This search aims to find the pressure at which ZrTiS4 (P-3m1) attains a lattice parameter c of 11.2150 Å, to within 0.0200 Å, using r2SCAN+D3(BJ) calculations in the unnamed code. Only the settings 0, 0.5, 1, 1.5 and 2 GPa were available for the calculations, and any answer must be drawn from them.

Starting at 1 GPa, the calculation returns 11.3056 Å.

The value so far was too high. Because pressure usually shortens the lattice parameters, the next run used 1.5 GPa, which gave 11.2242 Å.

The value is therefore acceptable, and the search concludes after two runs in total.